We look for the thickness of a film with (11-20) faces that gives MgZn2CdS4 (P3m1) an electron affinity of 3.46 eV, within 0.01 eV. Each run is a PBE calculation in SIESTA. The atom positions and cell shapes come from an earlier relaxation with PBEsol. Runs were possible at a fixed set of settings only. These were 3.9, 5.9, 7.8 and 9.8 Å.

The search begins at 7.8 Å, with a result of 3.44 eV. That is too low. One run does not show which way to go, so we try 3.9 Å. It gives 3.13 eV. That step went the wrong way. So we try 9.8 Å, on the other side. It gives 3.46 eV. This is close enough to the target of 3.46 eV. The search stops after three runs.